For SiS2 (I-42d), we looked for the thickness of a film with (110) faces at which the band gap was 3.35 eV, give or take 0.01 eV. We ran HSE06@PBE in GPAW 26.7.0 at one setting after another. All structures had been relaxed with PBE before we ran the calculations described here. We restricted ourselves to 6, 8, 10 and 12 Å, because no calculations could be carried out at any other setting.

We began with a run at 8 Å, which gave 3.46 eV.

That was too high. To learn which way the value changed, we ran a second calculation at 12 Å, which gave 3.59 eV.

That step took us away from the target. We went the other way, to 6 Å, and got 3.34 eV.

Since this was close enough to the target of 3.35 eV, no further runs were needed.